Biaxial strain in its plane and the maximum zone-centre phonon frequency without LO shift of FeSe (single layer)

Sought here is the biaxial strain in its plane at which FeSe (single layer) attains a maximum zone-centre phonon frequency without LO shift of 305 cm⁻¹, within 2 cm⁻¹, as calculated with PET-OMat-S in UPET. For this search, the permitted settings are -1.6, -0.8, 0, +0.8 and +1.6 % and no others.

At 0 %, the first run gives 313 cm⁻¹. Since the value is too high and the direction is not yet known, a second run follows at +1.6 %, giving 299 cm⁻¹. According to a straight line through the last two runs, about +0.91 % should meet the target. The run at +0.8 %, the closest setting, gives 306 cm⁻¹. The target of 305 cm⁻¹ is met within the tolerance, and no further runs are needed.